## Which of the crystals of four elements has the wanted effective electron mass

We search 14 crystals of four elements for one whose effective electron mass equals 0.284 mₑ within 0.030 mₑ. Each candidate in turn gets a calculation with PBEsol in GPAW 26.7.0.

The following table collects the band gap of the candidates, as earlier calculations give it.

```
candidate             band gap (eV)
Na2TaNbO6 (Pmm2)              2.154
SiGeSnN4 (P2_1/m)             1.774
BaTiSO2 (P4/mmm)              0.504
ZnCdTeSe (P-4m2)              0.583
ZnSnAsP (I2_12_12_1)          0.322
Ba2CaWO6 (I4/m)               2.898
Sr2ZnWO6 (Fm-3m)              2.804
MgSc4ZnO8 (F-43m)             3.586
LaAl2BiO6 (R32)               2.646
K2Mg2SbP (P4mm)               1.181
HfSi2SnO8 (I-4)               3.021
Na2CdSnSe4 (I-42m)            1.313
Cs2NaAlCl6 (Fm-3m)            4.077
Mg5CdTe5Se (Cm)               1.883
```

To choose among the candidates, the search uses what earlier results show for crystals of four elements, namely that a larger band gap mostly comes with a larger effective electron mass.

Starting with Na2CdSnSe4, we find an effective electron mass of 0.177 mₑ. The value falls short, so the search moves to a larger band gap. SiGeSnN4, at 1.774 eV, returns 0.281 mₑ. So the search ends here, with the crystal it looks for.